## Picking one of the crystals with the fluorite structure that contain fluorine by its density

There are 8 crystals with the fluorite structure that contain fluorine to choose from. The target is a density of 4.1 g/cm³, with a tolerance of 0.1 g/cm³. The candidates are calculated one after another with r2SCAN in VASP 6.6.1.

The table below shows the known mean atomic mass of each candidate.

```
candidate  mean atomic mass (u)
CdF2                         50
BeF2                         16
HgF2                         80
TiF2                         29
CaF2                         26
BaF2                         58
MgF2                         21
ZnF2                         34
```

Earlier results for crystals with the fluorite structure that contain fluorine show a trend. Those with a higher mean atomic mass mostly have a higher density. We use this to guide the choice.

The first candidate is CdF2. Its density comes out as 6.3 g/cm³. This result is too high. So the next candidate should have a lower mean atomic mass. I chose CaF2, with a mean atomic mass of 26 u. It gives 3.2 g/cm³. A straight line through the last two results puts the target at a mean atomic mass of about 33 u. Of the remaining candidates, ZnF2 comes nearest, with 34 u. It gives 5.5 g/cm³. I drew a straight line through the last two results. It meets the target at a mean atomic mass of roughly 29 u. TiF2 is nearest to this, with 29 u, and gives 4.2 g/cm³. This crystal meets the target. No further candidates need to be checked.